Runs with PBE+D3(BJ) in GPAW 26.7.0 determine at which strain along [11-20] under uniaxial stress the density of WSeS (P-3m1) equals 8.88 g/cm³, within 0.01 g/cm³. We can run calculations only at -1.5, -0.75, 0, +0.75 and +1.5 %.

We start at 0 % and obtain 8.79 g/cm³.

Because stretching a crystal usually lowers its density, a result that is too low points to −1.5 % as the next setting. That run gives 8.88 g/cm³.

The target of 8.88 g/cm³ is met within the tolerance, so no further run is needed.